We want to find the pressure at which MgPbS2 (R3m) has a density of 4.53 g/cm³, give or take 0.03 g/cm³. To find it, we run rev-vdW-DF2 calculations in VASP. The available settings are limited to 0, 1.5, 3 and 6 GPa.

Starting at 0 GPa, the result is 4.36 g/cm³.

Our current value is too low, and pressure raises the density. The search therefore moves to 3 GPa, which gives 4.66 g/cm³.

From a straight line through the previous two runs, the estimate is about 1.7 GPa. The next run is at 1.5 GPa, as near to it as we can get, giving 4.52 g/cm³.

This run hits the target. At 1.5 GPa the value is 4.52 g/cm³, and we needed three runs to get there.